## Finding the strain along [100] under uniaxial stress for a target transverse strain in Ga4Sb2AsP (Pm)

This search concerns Ga4Sb2AsP (Pm) and its transverse strain. The target is 0.82 %, with a tolerance of 0.08 %. The setting to vary is the strain along [100] under uniaxial stress, and the runs use SevenNet-l3i5 in SevenNet 0.13.0. The available settings are limited to -2.4, -1.2, +1.2 and +2.4 %.

The first run is at +1.2 %. It gives -0.39 %. At this point the value is too low. The relevant fact is that a crystal that is stretched in one direction usually shrinks across it. This points to -1.2 % as the next setting. The run gives 0.41 %. A linear estimate from the last two runs puts the target near -2.4 %. The closest setting that can be used is -2.4 %. The run there gives 0.82 %. That meets the target of 0.82 %. No further runs are needed.

The table below lists all runs described above, in the order in which they were made.

```
strain (%),transverse strain (%)
1.2,-0.39
-1.2,0.41
-2.4,0.82
```